# Biaxial strain in the (10-10) plane required for a given volume per atom in TiSi3O8 (P3m1)

Task: find the biaxial strain in the (10-10) plane at which TiSi3O8 (P3m1) has a volume per atom of 18.851 Å³ (tolerance 0.040 Å³). Calculations are run with r2SCAN in VASP. The available settings are limited to 0, +1.5, +3 and +4.5 %.

The search begins at +4.5 %, which gives 19.374 Å³. Because stretching a crystal usually gives it more volume, and the value obtained so far is too high, the search was moved to +3 %. This run gave 19.106 Å³. By a straight line through the two latest results, the target lies at about +1.6 %. The run at +1.5 %, nearest to it, gives 18.849 Å³. The value is within the tolerance, and the search was stopped here, after three runs.